Exercise: at which strain along [100] under uniaxial stress does the volume per atom of H5C9SClO (P-1) reach 10.95 Å³, within 0.02 Å³? Calculations with HSE06+D3(BJ) in the unnamed code answer this. The search is restricted to -3.6, -2.4, -1.2 and 0 %, since no other settings can be run.

At 0 %, the first run gives 11.14 Å³.

With the value too high and given that stretching a crystal usually gives it more volume, the search moves to -1.2 %. Result: 11.07 Å³.

A straight line through the last two runs reaches the target at about -3.3 %. The nearest available setting is -3.6 %, which gives 10.92 Å³.

The target lies between the results at -3.6 % and -1.2 %, so -2.4 %, between the two, comes next. It gives 11.00 Å³.

Neither -3.6 % nor -2.4 % is within the tolerance, although 10.95 Å³ lies between their results. Of the two, -3.6 % is closer, with 10.92 Å³. Straight-line interpolation puts the target at about -3.2 %.

The runs are listed below in the order in which they were made.

```
strain (%)	volume per atom (Å³)
0	11.14
-1.2	11.07
-3.6	10.92
-2.4	11.00
```